# Matching a target surface energy across films with (11-20) faces

Among 13 films with (11-20) faces, we look for one with a surface energy of 1.0 J/m² within 0.1 J/m². PBEsol calculations in GPAW 26.7.0 handle one candidate after the other. The table below shows the mean nearest-neighbour distance of each candidate, as found in earlier calculations.

| candidate | crystal structure | film | mean nearest-neighbour distance (Å) |
|---|---|---|---|
| HfC(11-20) | P6_3mc | 3.8 Å | 2.137 |
| AlIn2Sb2As(11-20) | P3m1 | 6.6 Å | 2.634 |
| SnPbTeSe(11-20) | R3m | 4.4 Å | 2.805 |
| GeS(11-20) | R3m | 22.6 Å | 2.472 |
| GaP(11-20) | wurtzite | 7.8 Å | 2.340 |
| Cd2HgSeS2(11-20) | P3m1 | 8.4 Å | 2.495 |
| AlP(11-20) | wurtzite | 5.8 Å | 2.334 |
| S(11-20) | Pm-3m | 5.3 Å | 2.413 |
| CdHgSeS(11-20) | R3m | 6.4 Å | 2.520 |
| TiS(11-20) | WC type | 8.1 Å | 2.407 |
| LiGaGe(11-20) | P6_3mc | 4.2 Å | 2.535 |
| Mn2BiAs(11-20) | P-6m2 | 7.6 Å | 2.508 |
| AlAs(11-20) | wurtzite | 16.0 Å | 2.443 |

For films with (11-20) faces, earlier results link a larger mean nearest-neighbour distance to a lower surface energy in most cases, and the choice of the next candidate follows this trend.

SnPbTeSe(11-20) comes first and gives a surface energy of 0.3 J/m². That is too low, so the next candidate has a smaller mean nearest-neighbour distance: AlIn2Sb2As(11-20), at 2.634 Å. It gives 0.5 J/m². The last two results, joined by a straight line, point to a mean nearest-neighbour distance of about 2.206 Å. Of the candidates left, HfC(11-20) lies closest with 2.137 Å. It gives 1.8 J/m². A linear estimate through the last two results gives a mean nearest-neighbour distance of about 2.443 Å for the target. AlAs(11-20), at 2.443 Å, comes closest among those left and yields 0.7 J/m². A linear estimate from the last two results places the target near a mean nearest-neighbour distance of 2.360 Å. The closest remaining candidate is GaP(11-20), at 2.340 Å, which yields 0.8 J/m². Too low, so we choose AlP(11-20), whose mean nearest-neighbour distance is smaller at 2.334 Å. Its result is 1.0 J/m². With this result inside the tolerance, the search is complete.